Finding the biaxial strain in its plane at which AlGaIn2Se6 (single layer) reaches a given electron affinity

Which biaxial strain in its plane gives AlGaIn2Se6 (single layer) an electron affinity of 4.664 eV, to within 0.020 eV? Calculations with revPBE+D3(BJ) in CP2K are used to find out. The geometries used here come from an earlier relaxation with PBEsol. Consider only 0, +1.5, +3 and +6 %, since runs at any other setting are not possible here.

A first calculation at 0 % gives 4.189 eV. The first value is too low, and it was obtained at an end of the range. Only one direction is left. Setting +3 % gives 4.464 eV. From the last two runs, a linear estimate gives +5.2 %. The run at the nearest setting, +6 %, yields 4.672 eV. Since this agrees with the target 4.664 eV within the tolerance, the search stops here.